### Searching crystals that contain caesium for one with the wanted band gap

The question was which of 10 crystals that contain caesium has a band gap of 5.17 eV, to within 0.20 eV. I calculated the band gap for one candidate at a time with HSE06 in VASP 6.6.1. I should mention that the crystal structures were relaxed beforehand with PBEsol, not with the method used here.

The mean atomic mass of each candidate, which was already available, is shown in the table that follows.

\begin{tabular}{lrr}
\hline
candidate & structure & mean atomic mass (u) \\
\hline
Cs2SeCl6 & Fm-3m & 61.9 \\
CsAg2ICl2 & P2\_1/m & 91.1 \\
CsAlSiO4 & Pnc2 & 36.0 \\
Cs2LiSbBr6 & P4/mmm & 87.4 \\
CsSnBrCl2 & P4/mmm & 80.5 \\
Cs4NiPdSb4 & C2/m & 118.4 \\
CsSrF3 & cubic perovskite & 55.5 \\
Cs2KGaCl6 & F-43m & 58.7 \\
CsLuS2 & P6\_3/mmc & 93.0 \\
CsS3I & R3m & 71.2 \\
\hline
\end{tabular}

Past results for crystals that contain caesium show the mean atomic mass and band gap moving in opposite directions for the most part, with a higher mean atomic mass generally meaning a smaller band gap. That shaped the order of the search.

First up was CsAlSiO4, at 5.47 eV. Too high, so I moved to a crystal with a higher mean atomic mass, namely CsSrF3 (55.5 u), which gave 8.46 eV. With CsSrF3 the search went backwards, despite the rule of thumb, so the mean atomic mass evidently isn't everything. Since the result is above the target, I picked Cs2LiSbBr6, whose mean atomic mass is higher, at 87.4 u. It came out at 0.34 eV. A linear estimate based on the last two runs points to a mean atomic mass of about 68.4 u, so I took CsS3I, whose mean atomic mass of 71.2 u is the nearest remaining. It gave 2.47 eV. Fitting a straight line to the last two results gives a mean atomic mass of 50.7 u or so for the target. Among the rest, Cs2KGaCl6 is closest at 58.7 u, and its value came to 5.27 eV. So the answer is Cs2KGaCl6, at 5.27 eV, found in five runs.